Matching a set value of net spin moment per atom in a screen of crystals that contain strontium

The aim was to identify, among 10 crystals that contain strontium, a crystal whose net spin moment per atom equals 1.36 μB to within 0.01 μB. Calculations at the PBEsol level were run with CP2K for one candidate at a time.

The table below gives the volume per atom of each candidate, as obtained in earlier calculations.

| candidate | structure | volume per atom (Å³) |
|---|---|---|
| SrMn7O12 | Im-3 | 10.1 |
| Sr3Mn2O8 | R-3m | 13.7 |
| SrCr2As2 | I4/mmm | 19.9 |
| Sr2VO4 | I4/mmm | 13.1 |
| Sr2CrO4 | I4/mmm | 12.8 |
| Sr2ZrRuO6 | I4/m | 13.0 |
| SrCaFePbO6 | F-43m | 13.2 |
| SrCaRu2O6 | Imm2 | 11.8 |
| Sr2TiMnO6 | P4/mmm | 11.5 |
| SrMnBi2 | I4/mmm | 29.9 |

Earlier results for crystals that contain strontium show that those with a larger volume per atom mostly have a smaller net spin moment per atom. This is used to guide the choice of candidates.

The first candidate was SrCr2As2, for which a net spin moment per atom of 0.00 μB was obtained.

A result below the target was obtained, so SrMn7O12 was selected, having a smaller volume per atom of 10.1 Å³. The calculation gave 1.35 μB.

This crystal meets the tolerance and is recorded as the result of the search, which required two runs.